## Finding a crystal with a given shear modulus among crystals that contain lead

Using SevenNet with SevenNet-0, the shear modulus was computed candidate by candidate to find which of 9 crystals that contain lead comes to 68.22 GPa within 2.00 GPa. From earlier calculations, the mean nearest-neighbour distance is already known for every candidate. These values are collected below.

```
candidate           mean nearest-neighbour distance (Å)
BaGe2PbO6 (P4/mmm)                                2.120
PbBi (P4/mmm)                                     3.491
Si2Sn2Pb (R3m)                                    2.644
Fe2SnPbO6 (P4/mmm)                                2.094
Pb3SeS2 (P-3m1)                                   3.027
K4AuPd3Pb4 (C222)                                 3.030
Ba2TiPbO6 (Fm-3m)                                 2.208
Ni3SnPbS2 (R-3m)                                  2.359
Zr4AlPb (P-6m2)                                   2.906
```

For crystals that contain lead, earlier results indicate that the shear modulus is mostly lower where the mean nearest-neighbour distance is larger. This relation was used to choose candidates.

1. To begin, Zr4AlPb is taken, giving a shear modulus of 16.43 GPa.
2. Since the value is below the target, the next choice is BaGe2PbO6, whose mean nearest-neighbour distance is smaller at 2.120 Å. The result is 86.88 GPa.
3. A straight line through the last two results puts the target at a mean nearest-neighbour distance of about 2.328 Å. Of the remaining candidates, Ni3SnPbS2 comes nearest (2.359 Å) and gives 20.80 GPa.
4. The linear estimate based on the last two results is a mean nearest-neighbour distance of about 2.187 Å. Of the candidates not yet calculated, Ba2TiPbO6 (2.208 Å) lies nearest and yields 69.23 GPa.

This crystal is therefore the one sought, and the search ends here.